## Selecting one of the sheets that contain chlorine by its minimum direct gap

Among 10 sheets that contain chlorine, I searched for one whose minimum direct gap equals 1.225 eV to within 0.100 eV, using rev-vdW-DF2 calculations in Quantum ESPRESSO, one candidate at a time.

The mean nearest-neighbour distance of each candidate is known from earlier calculations and is listed below.

| candidate | form | mean nearest-neighbour distance (Å) |
|---|---|---|
| AgPb4ClO4 | single layer | 2.3108 |
| PbCl2 | turned 180°, Cl over Cl | 2.9244 |
| ZnGeCl6 | 2 layers | 2.3453 |
| ZrNCl | single layer | 2.3402 |
| MgCl2 | 4 layers | 2.5136 |
| CdCl2 | parallel, Cl over Cd | 2.6595 |
| CdSiCl6 | 2 layers | 2.2923 |
| CaCl2 | single layer | 2.7431 |
| Ge2NCl | single layer | 2.1502 |
| TiPbCl6 | single layer | 2.4186 |

For sheets that contain chlorine, earlier calculations show that the minimum direct gap mostly rises with the mean nearest-neighbour distance: a larger mean nearest-neighbour distance usually comes with a larger minimum direct gap. This guided my choice.

For the first candidate, MgCl2, the calculation gives 5.553 eV. To bring the result down, I turned to Ge2NCl, which has a smaller mean nearest-neighbour distance of 2.1502 Å. Its result is 1.241 eV. This crystal is therefore the one I was looking for.